Which of 13 crystals of four elements has an effective hole mass of 0.782 mₑ, within 0.070 mₑ? The effective hole mass is calculated for one candidate at a time with PBEsol in the unnamed plane-wave code.

For each candidate, the minimum direct gap is already known from previous calculations and is listed below.

| candidate | structure | minimum direct gap (eV) |
|---|---|---|
| AlGaInN3 | P6_3mc | 0.914 |
| Zr2HfSiO8 | Pm | 2.763 |
| BeCdSi2As4 | I-4 | 1.157 |
| ZnH4SeN2 | P2_1 | 2.436 |
| ZnSiPbSe4 | I-4 | 1.417 |
| ZrHf2Pb3O9 | P4mm | 2.598 |
| YGa2InO6 | P-3m1 | 2.218 |
| GaInGeO4 | R3m | 1.683 |
| Cd2Si2AsP3 | C2 | 1.163 |
| La2SiGeO7 | Cm | 4.338 |
| Pb8Te4SeS3 | R-3m | 0.397 |
| Ba3Na3BiP2 | P-6 | 0.490 |
| NaMg2AlTe4 | I-42m | 2.153 |

Earlier results for crystals of four elements show that those with a larger minimum direct gap mostly have a larger effective hole mass. The next candidate is chosen with this in mind. The first crystal to be calculated is BeCdSi2As4, and the result is 0.194 mₑ. Since the value is too low, a candidate with a larger minimum direct gap is chosen next. This is GaInGeO4, whose minimum direct gap is 1.683 eV, and its result is 3.558 mₑ. From the last two points, a straight line predicts a minimum direct gap of roughly 1.249 eV. The nearest remaining crystal is Cd2Si2AsP3, with 1.163 eV. It yields 0.223 mₑ. By a straight line through the two latest results, the target lies near a minimum direct gap of 1.250 eV. So next is ZnSiPbSe4, at 1.417 eV: 0.697 mₑ. At this point the workflow stops. The rule used to choose candidates, together with the results gathered, places the wanted minimum direct gap between 1.417 eV and 1.683 eV. None of the candidates not yet computed has a value in that interval, so no further run is started. The nearest result was that of ZnSiPbSe4, 0.697 mₑ.